This section determines the biaxial strain in the (001) plane for which MgAl2 (cubic Laves) attains a volume per atom of 18.65 Å³, to within 0.02 Å³, using PBEsol calculations in VASP. Only the settings -0.75, 0, +0.75 and +1.5 % are available for the runs.

As a starting point, a run at 0 % yields 18.50 Å³. So far the value is too low. Since stretching a crystal usually gives it more volume, the next setting should lie on the side that corrects this, and +1.5 % was chosen. It gave 18.80 Å³.

By a linear estimate from the two most recent runs, the target lies at about +0.75 %. The calculation at the nearest available setting, +0.75 %, gives 18.64 Å³. This is within the tolerance, and the search ends here after three runs.